The task: among 9 crystals of space group Im-3m, find a crystal with a transverse speed of sound of 2.1 km/s, within 0.1 km/s. UPET 0.3.1 with PET-OMat-S calculates one candidate after another.

Earlier calculations provide the following values of the mean nearest-neighbour distance for the candidates.

```
candidate     mean nearest-neighbour distance (Å)
Al3GaCo4                                     2.48
Pd3Sn7                                       2.86
AlNi4Ge3                                     2.54
GaNi4Ge3                                     2.56
La4AlFe3O12                                  2.10
Cs4CdPb3Br12                                 3.16
V3Mo5                                        2.68
Hf4Co3Ni                                     2.73
InNi4Ge3                                     2.62
```

The choice follows a trend from earlier results for crystals of space group Im-3m: those with a larger mean nearest-neighbour distance mostly have a lower transverse speed of sound.

1. We begin with V3Mo5 and obtain 2.8 km/s.
2. Too high, so we pick a crystal with a larger mean nearest-neighbour distance, namely Pd3Sn7 at 2.86 Å. It yields 1.0 km/s.
3. A straight line through the last two results puts the target at a mean nearest-neighbour distance of about 2.75 Å. Among the crystals left, Hf4Co3Ni comes nearest with 2.73 Å, and it gives 1.9 km/s.

The results collected so far and the rule behind the search point to a mean nearest-neighbour distance between 2.68 Å and 2.73 Å. The untried candidates do not reach into this window, so the search closes without a find. Of the crystals computed, Hf4Co3Ni comes closest, with 1.9 km/s.